For BaSr2Ti3O9 (P-3m1), we want the share of Ti replaced by Sn at which its mean nearest-neighbour distance equals 2.1563 Å within 0.0050 Å. Runs with rigid-ion Morse in LAMMPS settle this. Calculations were possible only at 0, 33.3, 66.7 and 100 %.

Starting with 0 %, we get 2.1335 Å. With the first run at an extreme setting and its value too low, every remaining setting lies on one side of it. Of these, we take 33.3 % next, and it gives 2.1393 Å. The last step went the right way but not far enough, so we go further, to 66.7 %. It gives 2.1661 Å. The search ends without a match. The target of 2.1563 Å falls between the results for the neighbouring settings 33.3 % and 66.7 %, but both miss it by more than the tolerance. Of the two, 66.7 % comes closest with 2.1661 Å, and a straight line between them meets the target at about 54 %.